**A search of crystals of the CsCl type that contain beryllium for a given density**

Which of 10 crystals of the CsCl type that contain beryllium reaches a density of 1.451 g/cm³, within 0.200 g/cm³? Candidates are calculated one after another with PBE in VASP 6.6.1.

Candidates and their mean atomic mass, known beforehand:

| candidate | mean atomic mass (u) |
|---|---|
| BeBr | 44 |
| CsBe | 71 |
| BeCd | 61 |
| BeAs | 42 |
| YBe | 49 |
| BeRe | 98 |
| LiBe | 8 |
| BeI | 68 |
| NaBe | 16 |
| ErBe | 88 |

Earlier results for crystals of the CsCl type that contain beryllium mostly pair a higher mean atomic mass with a higher density. The next candidate is chosen on that basis.

First run: BeBr, giving 4.373 g/cm³. The result is above target. Next is NaBe, with a lower mean atomic mass of 16 u, giving 1.373 g/cm³. The target is met within the tolerance, and this crystal ends the search.